## Search over biaxial strain in the (100) plane for a prescribed band gap of YNbO4 (P2_1)

This search determines the biaxial strain in the (100) plane that brings the band gap of YNbO4 (P2_1) to 3.830 eV, within 0.010 eV. Calculations use G0W0@PBE and are performed in VASP 6.6.1. Structural relaxation was performed separately, with PBEsol. Runs are available only at the following settings: -2.4, -1.6, -0.8 and 0 %.

At 0 %, the calculated value is 3.972 eV.

The initial run, at the outermost available setting, gave a value that is too high. One side of the range is left. -1.6 % is tried next and yields 3.825 eV.

This is within the tolerance, and the search ends.

Interpolating between the calculated points, 3.830 eV corresponds to a setting of about -1.546 %.